The target is a change in volume per atom of 0.332 %, within 0.060 %. The candidates are 8 point defects in crystals that contain oxygen. Each is calculated in turn with PBEsol+D3(BJ) in SIESTA. Each candidate's distance to the site's neighbours was calculated before. The values are listed here.

| candidate | crystal structure | defect | mean distance to neighbours (Å) |
|---|---|---|---|
| ZnCdO2 | Pmm2 | 10% In, +1% biaxial strain in the (100) plane | 2.109 |
| MgZnO2 | P-4m2 | Ag-doped, cell of 32 atoms | 2.179 |
| Li2O | R-3m | Cd-doped, +1.6% biaxial strain in the (111) plane, cell of 24 atoms | 2.231 |
| MgZnSn2O6 | R3 | Ga-doped, cell of 40 atoms | 1.985 |
| Sr6SiGeO2 | Imm2 | 12.5% N | 2.472 |
| Zn3CdO4 | P3m1 | 25% N | 1.965 |
| MgZn4O5 | R3m | 6.67% N | 1.994 |
| Ag2O3 | Fdd2 | 25% In | 2.196 |

Earlier results for point defects in crystals that contain oxygen show a pattern. Those with a larger distance to the site's neighbours mostly have a larger change in volume per atom. This guides the choice.

1. The first calculation is for Ag-doped MgZnO2. It yields 1.397 %.
2. Too high. The next candidate needs a smaller distance to the site's neighbours. We take ZnCdO2 with 10% In, at 2.109 Å. The result is 0.306 %.

This matches the target of 0.332 %. The crystal sought is found after two runs.